The aim is to find the biaxial strain in the (0001) plane at which Ca4Cu2PbBi (R-3m) has a volume per atom of 24.78 Å³, to within 0.03 Å³. Runs are made with PET-OMAD-S in UPET 0.3.1. The calculations are limited to -2.25, -1.5, -0.75 and 0 %, and no other settings are possible.

At 0 % the result is 25.34 Å³.
Current value: too high. Because stretching a crystal usually gives it more volume, the search moves toward -0.75 %. Result: 25.13 Å³.
Drawing a straight line through the last two points puts the target near -2.00 %. We run at -2.25 %, the closest setting, and get 24.78 Å³.
With this, the target 24.78 Å³ is met within the tolerance. The search is complete.